We search 13 crystals that contain oxygen for a density of 5.8 g/cm³, within 0.2 g/cm³, calculating one candidate at a time with vdW-DF-C09 in SIESTA 5.4.2.

The table below gives the known mean atomic mass of every candidate.

```
candidate                  mean atomic mass (u)
BaTaO3 (cubic perovskite)                  73.3
MgFe2O4 (Cmcm)                             28.6
WSO (Cmmm)                                 77.3
Zn5CdO6 (P3m1)                             44.6
CdGe2SnO7 (C2)                             44.4
ZnCdO2 (P3m1)                              52.4
MgSc2SiO6 (P-6m2)                          23.8
GaAgO2 (P4/mmm)                            52.4
NaNbO3 (cubic perovskite)                  32.8
LaNb2AlO8 (Cm)                             40.0
TiSnPb2O6 (P4mm)                           67.7
Ba2ZrNbO6 (P4/mmm)                         55.5
FePbCO2 (P4/mmm)                           61.4
```

Earlier results for crystals that contain oxygen show that those with a higher mean atomic mass mostly have a higher density. This trend guides the choice of candidates. Starting with WSO, the result is 9.0 g/cm³. Being above the target, this calls for a lower mean atomic mass. Zn5CdO6, at 44.6 u, gives 5.9 g/cm³. The crystal matches the target value 5.8 g/cm³ within the tolerance, which ends the search.